Screening crystals that contain nitrogen for a crystal with a given effective hole mass

Target: an effective hole mass of 0.575 mₑ, with a tolerance of 0.007 mₑ. Candidates: 9 crystals that contain nitrogen. Each is calculated in turn with PBEsol in VASP 6.6.1. The candidates and their band gap, as found in earlier calculations, are these:

```
candidate    structure  band gap (eV)
Sc2AlInN4         Pmm2            1.2
AlB3P2N2            Cm            0.7
AlInAsN3          P2_1            1.2
AlPN2              R3m            0.3
YSc4In2N7          R3m            0.7
Al2Ga9InN12       P31m            2.0
Y2ScAlIn4N8       P3m1            0.8
Y2Al5N7           R-3m            0.4
YScAl2N4        P4/mmm            0.4
```

Earlier results for crystals that contain nitrogen point to a trend. A larger band gap mostly comes with a larger effective hole mass, so we pick candidates accordingly.

Candidate one: YScAl2N4. Result: 0.266 mₑ.

Because the result is too low, Y2ScAlIn4N8 is calculated next. Its band gap of 0.8 eV is larger, and it yields 0.570 mₑ.

This crystal meets the target, and the search ends after two runs.